We search 8 crystals that contain yttrium for one with a mean nearest-neighbour distance of 2.2359 Å within 0.0300 Å, calculating mean nearest-neighbour distance with PBEsol in GPAW for one candidate at a time.

The following table lists the known mean atomic mass of each candidate.

| candidate | structure | mean atomic mass (u) |
|---|---|---|
| LuYAl2O6 | P-3m1 | 41.38 |
| YAl2N3 | P3m1 | 30.82 |
| NaYBr2Cl2 | R3m | 57.10 |
| YVO3 | Imma | 37.57 |
| Ba4Y2ScGaSe10 | Cm | 90.64 |
| Y2Se2S | P-6m2 | 73.56 |
| YInGeSe4 | I-4m2 | 84.61 |
| YScInN3 | I4mm | 48.45 |

Previous results for crystals that contain yttrium establish a tendency for the mean nearest-neighbour distance to be larger where the mean atomic mass is higher. The search makes use of this.

Initial candidate: NaYBr2Cl2, with 2.8096 Å.

This is above the target, so the next candidate has a lower mean atomic mass: YAl2N3, with a mean atomic mass of 30.82 u. It gives 1.9509 Å.

A straight line through the last two results places the target at a mean atomic mass of about 39.54 u. The closest remaining candidate is LuYAl2O6 (41.38 u), which gives 1.9337 Å.

Contrary to the rule, the result for LuYAl2O6 is further from the target. Mean atomic mass therefore does not fully control the result. Since the value was below the target, YScInN3 was tried next, with a higher mean atomic mass of 48.45 u. The result was 2.2525 Å.

This crystal meets the criterion. The search ends after four runs.